For ZrTiN2O (Cc), which biaxial strain in the (001) plane brings the minimum direct gap to 3.017 eV, give or take 0.005 eV? We find out by running HSE06+D3(BJ)-ATM in the unnamed plane-wave code. The geometries come from an earlier relaxation with PBE. In this set of calculations, runs are possible at -3, -2, -1 and 0 % and nowhere in between.

We start at 0 % and get 2.974 eV. We started at the edge of the range and landed too low. From here the search can only go one way, so we try -2 %. This gives 3.061 eV. Drawing a straight line through the last two results, we expect the target at about -1.0 %. At -1 %, the nearest setting we can use, the result is 3.016 eV. That is within the tolerance, so the search ends here after three runs.